We're searching for the biaxial strain in the (001) plane that gives GaP (zinc blende) a maximum zone-centre phonon frequency without LO shift of 349 cm⁻¹, plus or minus 1 cm⁻¹, by running PBE in VASP at several settings. Runs exist for -3, -2, -1 and 0 %. Those are the only settings we can pick from.

The first run, at -3 %, gives 360 cm⁻¹. So the opening run was at the edge of the range, and it gave too high a value. There is no room to go further out, which means every remaining candidate is on one side. We take -1 % next and get 349 cm⁻¹. That meets the target: at -1 % we get 349 cm⁻¹, after two runs in total.